Find, among 13 crystals of space group P-3m1, one with a bulk modulus of 215.6 GPa within 6.0 GPa. Each candidate is calculated in turn with PBEsol in Quantum ESPRESSO 7.5.

Start from volume per atom, known for each candidate from earlier calculations.

| candidate | volume per atom (Å³) |
|---|---|
| CaZn2P2 | 18.414 |
| Al3Co2Rh | 11.925 |
| YSc2N3 | 12.173 |
| Sc2GaN3 | 10.556 |
| Y3Ag2Ir | 21.518 |
| Sc3Au2Pt | 18.296 |
| MgAl2C2 | 11.387 |
| CaAl2C2 | 12.822 |
| Pb2SeS | 26.947 |
| BaMg2Sb2 | 31.634 |
| Ca2MgO3 | 12.128 |
| Rb2PdC2 | 25.761 |
| CdPb2S3 | 23.470 |

Earlier results for crystals of space group P-3m1 show volume per atom and bulk modulus mostly moving in opposite directions: a larger volume per atom, a lower bulk modulus. The next candidate is chosen accordingly.

1. Calculating CdPb2S3 first yields a bulk modulus of 68.2 GPa.
2. To bring the value up, we choose a smaller volume per atom. Sc2GaN3 has 10.556 Å³ and gives 216.9 GPa.

This is the one looked for. It agrees with 215.6 GPa within the tolerance.